We seek a crystal with a longitudinal speed of sound of 6.620 km/s, within 0.100 km/s, among 13 crystals of space group C2/m that contain silicon. Each candidate is calculated in turn with MACE-MPA-0, using MACE. For each candidate the mean atomic mass is known in advance, as listed below.

| candidate | mean atomic mass (u) |
|---|---|
| Pt6Si3Ge | 133 |
| W2MoSi6 | 70 |
| Si5C | 25 |
| In4SiO8 | 47 |
| WSiGe | 95 |
| Y2Re4Si2BC | 100 |
| Co3RuSi8 | 42 |
| HfSi2Ge4SnO16 | 37 |
| TiSiSn2O8 | 37 |
| HfSiSn2O8 | 48 |
| ZrSiSn2O8 | 40 |
| VMnSi4 | 36 |
| HfCoNiSi2 | 70 |

In crystals of space group C2/m that contain silicon, the longitudinal speed of sound and the mean atomic mass have mostly varied in opposite directions in earlier results. The search relies on this tendency when choosing candidates.

The calculation begins with In4SiO8 and yields 5.093 km/s. The result is below the target. Moving to a lower mean atomic mass leads to Si5C, whose mean atomic mass is 25 u. The calculation gives 7.402 km/s. A linear estimate from the last two results places the target near a mean atomic mass of 32 u. The closest remaining candidate is VMnSi4, at 36 u. Its result is 8.393 km/s. Contrary to the expected trend, VMnSi4 takes the value further from the target. This shows that the mean atomic mass is not the only factor. The search continues. Since the result is too high, a candidate with a higher mean atomic mass is chosen. Co3RuSi8 has a mean atomic mass of 42 u and gives 6.586 km/s. With this result the sought crystal is found. The search is complete.